Calculations with revPBE in SIESTA are used to find the biaxial strain in the (001) plane that brings the volume per atom of TiSnPb2O6 (I4mm) to 15.64 Å³ within 0.01 Å³. Only the following settings can be evaluated: 0, +0.5, +1 and +1.5 %.

An initial run is made at +1 % and gives 15.67 Å³. The value so far is too high. Since stretching a crystal usually gives it more volume, the next run uses 0 %, which gives 15.61 Å³. From a straight line through the previous two points, the target should be reached at roughly +0.50 %. The next run, at +0.5 %, gives 15.64 Å³. This meets the tolerance, and the search is complete after three runs.